# Search over pressure for a wanted volume per atom of Ga3InSb4 (R3m)

The question was which pressure gave Ga3InSb4 (R3m) a volume per atom of 29.2 Å³, within 0.2 Å³. It was answered with calculations using PBE in the unnamed plane-wave code. Only the settings 0, 2, 4 and 8 GPa were available for the runs.

Starting at 0 GPa, the calculated value was 31.6 Å³.

The current value was too high, and pressure lowers the volume per atom. Accordingly, 2 GPa was chosen as the next setting. Its run gave 30.3 Å³.

Following a straight line through the last two points, the target was expected at about 3.7 GPa. The next run, at 4 GPa, gave 29.2 Å³.

With the result within the tolerance around the target of 29.2 Å³, the search was complete after three runs.